The task is to determine at which biaxial strain in the (0001) plane the band gap of SiC (P6_3mc) comes to 2.20 eV within 0.02 eV. Each run is an LDA calculation in CP2K 2026.2. Runs are available only at 0, +1.5, +3 and +4.5 %, and no intermediate settings may be used.

At 0 %, the starting point, the result is 2.27 eV. With the first setting taken from one end of the range, the value it gives is too high, and so the search can only continue in one direction. Moving on to +3 %, we obtain 2.00 eV. The target therefore lies between the results at 0 % and +3 %, so the next run is at +1.5 %, which lies between them. It gives 2.21 eV. That is close enough to 2.20 eV to meet the tolerance, and the search is therefore finished. To hit 2.20 eV exactly, interpolation between the runs suggests a setting of about +1.57 %.